The question was which pressure brings the transverse speed of sound of MoP (WC type) to 3.905 km/s, give or take 0.009 km/s. I answered it with PET-OMAD-S runs in UPET 0.3.1. The calculations can only be done at 0, 2, 4, 6 and 8 GPa, so those are the values to pick from.

I began with a run at 0 GPa. It came out at 3.864 km/s.
My first run was at an end of the range. The value came out too low. That leaves settings on one side only, so I moved to 4 GPa. It gives 3.957 km/s.
Drawing a straight line through the last two points gives about 1.8 GPa. The closest I could run was 2 GPa, which gave 3.911 km/s.
This lies within the tolerance of the target. The search took three runs.